Which of 12 films that contain palladium has a surface energy within 0.1 J/m² of 0.5 J/m²? Candidates are calculated one by one with PBE in the unnamed code.

For each candidate, the mean nearest-neighbour distance from earlier calculations is given below.

| candidate | crystal structure | film | mean nearest-neighbour distance (Å) |
|---|---|---|---|
| FePd(10-10) | R-3m | 6.3 Å | 2.531 |
| NiPdSi(10-10) | P-62m | 16.0 Å | 2.360 |
| MnCo2Pd(110) | P4mm | 3.9 Å | 2.409 |
| AuPdSn8(100) | C222 | 9.9 Å | 2.771 |
| ZnPd(101) | P4/mmm | 13.3 Å | 2.639 |
| NiPd(10-11) | R-3m | 4.6 Å | 2.489 |
| PdPt5Si3(100) | C2 | 12.3 Å | 2.440 |
| NiPd5(10-10) | P-3m1 | 4.8 Å | 2.577 |
| Ba2PdO3(100) | Immm | 5.8 Å | 2.187 |
| PdBi2(010) | C2/m | 8.7 Å | 2.794 |
| PdPtGe2(100) | Pmn2_1 | 3.7 Å | 2.549 |
| GdPd2P2(100) | I4/mmm | 4.1 Å | 2.480 |

The candidates are films that contain palladium. For such films that contain palladium, earlier results link a larger mean nearest-neighbour distance with a lower surface energy in most cases. The choice relies on this link.

The search starts with ZnPd(101), which gives 1.1 J/m². The value exceeds the target, so the search moves to a larger mean nearest-neighbour distance. PdBi2(010), at 2.794 Å, gives 0.6 J/m². This crystal meets the target, which ends the search.